At which biaxial strain in the (110) plane does Si5Ge (I-4m2) have a minimum direct gap of 0.37 eV, within 0.01 eV? To find out, we run PBEsol calculations in GPAW 26.7.0 at several settings. Here the available settings are -1.5, -1, -0.5 and 0 %, and results exist for no others.

We begin at 0 % and obtain 0.49 eV. We started at one end of the available settings, and the value there is too high. Only the settings on the opposite side can help, so the next run uses −0.5 % and yields 0.43 eV. The linear estimate from the last two runs is about −1.00 %, so the next run is at the nearest available setting, −1 %. It gives 0.38 eV. With this result inside the tolerance, the search is finished.